Which of the crystals of four elements has the maximum zone-centre phonon frequency without LO shift I want?

I had 11 crystals of four elements and wanted one with a maximum zone-centre phonon frequency without LO shift of 507 cm⁻¹, give or take 30 cm⁻¹. Using PET-OMAD-S in UPET 0.3.1, I calculated the maximum zone-centre phonon frequency without LO shift for one candidate after another.

For each candidate, the mean nearest-neighbour distance is known from earlier calculations. Here are the values.

```
candidate            mean nearest-neighbour distance (Å)
Be2Cd4Te3Se3 (P3m1)                               2.5037
Sc3InBN5 (I4mm)                                   1.9279
AlGa2In2N5 (I-4m2)                                1.9853
InTlTeSe (Ima2)                                   2.8849
In6BAs2P5 (I4mm)                                  2.4782
AlIn4AsP4 (R3m)                                   2.5001
Ti3Mo3P4C2 (P-3m1)                                2.3394
Ta3W2Si2C3 (R3m)                                  2.2550
Zr4HfCN4 (Imm2)                                   2.2597
CdPbTeS (Pmm2)                                    2.9308
ZrHf2Ti2N5 (Imm2)                                 2.1665
```

Earlier results offer a useful hint for crystals of four elements. Those with a larger mean nearest-neighbour distance mostly have a lower maximum zone-centre phonon frequency without LO shift, so I chose with that in mind.

I began with Ti3Mo3P4C2 and got 567 cm⁻¹. Since the value is too high, I chose In6BAs2P5, with a mean nearest-neighbour distance of 2.4782 Å, which is larger. The result is 846 cm⁻¹. That step with In6BAs2P5 took me further from the target, which shows that the mean nearest-neighbour distance is not everything. The search goes on. Since the value is too high, I chose InTlTeSe, with a mean nearest-neighbour distance of 2.8849 Å, which is larger. The result is 211 cm⁻¹. Since the value is too low, I chose Be2Cd4Te3Se3, with a mean nearest-neighbour distance of 2.5037 Å, which is smaller. The result is 512 cm⁻¹. So this is the crystal the search was meant to find.